### Finding the share of Cl replaced by I that gives Cs2HgPdCl6 (I4/mmm) a chosen volume per atom

At which share of Cl replaced by I does the volume per atom of Cs2HgPdCl6 (I4/mmm) reach 34.688 Å³? We allow a tolerance of 0.600 Å³ and find the answer with SevenNet-0 calculations in SevenNet. Before we look for an answer, keep in mind that calculations can only be run at a fixed set of settings, namely 0, 16.7, 50, 83.3 and 100 %.

We begin at 0 %. This first run gives 32.969 Å³. With 50 %, the next run gives 39.372 Å³. We chose this setting because the first run, made at one end of the range, gave a value that was too low, which leaves only the settings on one side. A linear estimate from the last two runs puts the target at about 13 %. The nearest setting we can use is 16.7 %, which gives 34.961 Å³. We have reached 34.688 Å³ within the tolerance, and the search ends here.